We determine the biaxial strain in the (11-20) plane at which the in-plane stress of MnAlFe2 (Heusler) reaches 8.85 GPa to within 1.00 GPa, using LDA calculations performed with VASP. In the present work, only the settings -2, -1, +1 and +2 % were accessible to calculation.

We begin at -1 %, which gives -5.45 GPa. The current value is too low. As more stretching needs more tensile stress, the appropriate next setting is +2 %, for which the calculation returned 9.33 GPa. The result agrees with the target of 8.85 GPa within the tolerance, which concludes the search.